# The strain along [11-20] under uniaxial stress required for a chosen band gap in ScGaN2 (R-3m)

At which strain along [11-20] under uniaxial stress does the band gap of ScGaN2 (R-3m) come to 1.279 eV, to within 0.004 eV? We answer this question with LDA calculations in CP2K. All structures entered the calculations in the form obtained from an earlier relaxation with PBEsol. The admissible settings for a run are -3, -1.5, 0, +1.5 and +3 %. No other values can be treated.

The first run, at -1.5 %, gives 1.318 eV. The value exceeds the target, but one run does not tell us which way to proceed. We therefore try +1.5 %, which gives 1.351 eV. The value has moved the wrong way, so the next setting, -3 %, lies on the other side. It gives 1.278 eV. The result therefore meets the target within the tolerance. In total, three runs were needed. By interpolation between the runs, a value of precisely 1.279 eV would be expected at about -2.96 %.